**Finding a target elastic constant C11 in crystals of space group P-42_1m**

Among 8 crystals of space group P-42_1m, we look for an elastic constant C11 of 114.91 GPa within 7.00 GPa. Candidates are run one after another, with PBEsol in the unnamed code.

Earlier calculations provide the following values of mean nearest-neighbour distance for the candidates.

```
candidate  mean nearest-neighbour distance (Å)
YAgS2                                     2.60
HfSnO4                                    2.07
SnSiO4                                    1.83
GeSnO4                                    1.93
TiVO4                                     1.89
ScAgS2                                    2.52
RuWO4                                     1.93
MgTe3                                     2.85
```

Among crystals of space group P-42_1m, mean nearest-neighbour distance and elastic constant C11 mostly move in opposite directions: a larger mean nearest-neighbour distance tends to mean a lower elastic constant C11. This guides our choice. The search begins with TiVO4. The result is 296.80 GPa. Since the result is too high, the next candidate has a larger mean nearest-neighbour distance: ScAgS2, at 2.52 Å, giving 125.08 GPa. From the last two results, a straight line gives about 2.56 Å for the mean nearest-neighbour distance. We take YAgS2 (2.60 Å) and get 112.60 GPa. YAgS2 reaches 112.60 GPa and meets the target. In all, three runs were needed.